# Choosing the strain along a shortest lattice vector under uniaxial stress that gives Sb2Te3 (single layer) a wanted ionisation energy

This search concerns Sb2Te3 (single layer) and its ionisation energy. The target is 5.233 eV, with a tolerance of 0.003 eV. The setting to vary is the strain along a shortest lattice vector under uniaxial stress, and the runs use HSE06@PBE in GPAW. Before these calculations, the structures were relaxed with another method. That method was PBE. We can run calculations at the following settings only: -1.6, -0.8, 0, +0.8 and +1.6 %.

We begin with a run at −0.8 %. This gives 5.150 eV.

This is too low. With one run, the right direction is unknown. The second run uses 0 %. Its result is 5.192 eV.

By a linear estimate, the target lies at about +0.78 %. We take the nearest available setting, +0.8 %. The result is 5.224 eV.

The last step moved toward the target but fell short. So the next setting is +1.6 %, further along. The result is 5.232 eV.

That meets the target of 5.233 eV. No further runs are needed.